For BaZnSeO (Pm), the aim was to find the biaxial strain in the (001) plane at which the minimum direct gap came to 1.05 eV, to within 0.02 eV. This was done by calculations with PBE, using VASP. No settings other than -3, -1.5, 0, +1.5 and +3 % could be used for the runs.

Starting at -3 %, the calculation gave 0.72 eV.

A value that was too low came from the first run, which had used the outermost setting. This left settings on a single side, and the run with 0 % that came next gave 0.96 eV.

A linear estimate from the last two runs placed the target near +1.1 %. The run was made at the nearest available setting, +1.5 %, and gave 1.04 eV.

This lay within the tolerance of the target, and the search ended there after three runs.